Out of 8 crystals of space group I-42d, the goal is one with a volume per atom of 33.31 Å³, within 0.40 Å³. Candidates are calculated one after another with PBE+D3(BJ) in VASP 6.6.1. The mean atomic mass of each candidate, known in advance, is listed here.

```json
[
  {"candidate": "CO2", "mean atomic mass (u)": 15},
  {"candidate": "SiO2", "mean atomic mass (u)": 20},
  {"candidate": "ZnGeP2", "mean atomic mass (u)": 50},
  {"candidate": "GaCuSe2", "mean atomic mass (u)": 73},
  {"candidate": "ZnSiP2", "mean atomic mass (u)": 39},
  {"candidate": "CdGeAs2", "mean atomic mass (u)": 84},
  {"candidate": "CdSiP2", "mean atomic mass (u)": 51},
  {"candidate": "AgInTe2", "mean atomic mass (u)": 119}
]
```

Among crystals of space group I-42d, a higher mean atomic mass has mostly gone together with a larger volume per atom in earlier results, and we can use that to pick candidates.

First up is CO2, with a volume per atom of 7.74 Å³.

The result is below the target, so I moved to a crystal with a higher mean atomic mass, namely CdGeAs2 (84 u). That gives 25.29 Å³.

A straight line through the last two results puts the target at a mean atomic mass of about 116 u. Of the remaining candidates, AgInTe2 comes nearest (119 u), and it gives 33.46 Å³.

So this crystal is the one, found after three runs.